Which of 13 films that contain nickel has a work function of 4.482 eV, within 0.030 eV? To find out, the work function is calculated with RPBE in SIESTA 5.4.2, one candidate at a time.

From earlier calculations, the mean nearest-neighbour distance of each candidate is already known:

```
candidate,crystal structure,film,mean nearest-neighbour distance (Å)
Ni2Pd2Si3Ge(010),–,"11 Å, Ge at the surface",2.39
Al3Fe2Ni5(110),–,"10 Å, Fe at the surface",2.46
NiCu4Ag(010),Cm,3.7 Å,2.52
Zn2NiPt(110),–,"9 Å, Ni at the surface",2.56
InNi2Sb(100),Pmn2_1,5.7 Å,2.59
Ni2Pd2Si3Sn(010),–,"11 Å, Sn at the surface",2.41
ZrNiGe2(100),Pmn2_1,5.9 Å,2.58
NiPdSi2(010),–,"11 Å, Si at the surface",2.36
CoNi3Si3Ge(100),–,"8 Å, Ge at the surface",2.31
Al3In2Ni5(110),–,"10 Å, In at the surface",2.48
AlCoNi3Si3(100),–,"8 Å, Al at the surface",2.31
NiSi(001),Pmmn,14.0 Å,2.38
Al3Ni5Sn2(110),–,"10 Å, Sn at the surface",2.48
```

Among films that contain nickel, a larger mean nearest-neighbour distance has mostly gone with a smaller work function in earlier results, and the search uses this to pick candidates.

The first candidate is Ni2Pd2Si3Sn(010), with a work function of 4.094 eV. The value falls short, which calls for a smaller mean nearest-neighbour distance. Next comes CoNi3Si3Ge(100), with 2.31 Å, and it yields 4.637 eV. A straight line through the last two results puts the target at a mean nearest-neighbour distance of about 2.34 Å. Of the crystals left, NiPdSi2(010) comes nearest, at 2.36 Å, and gives 4.489 eV. That matches the target of 4.482 eV within the tolerance, so the search ends with this crystal.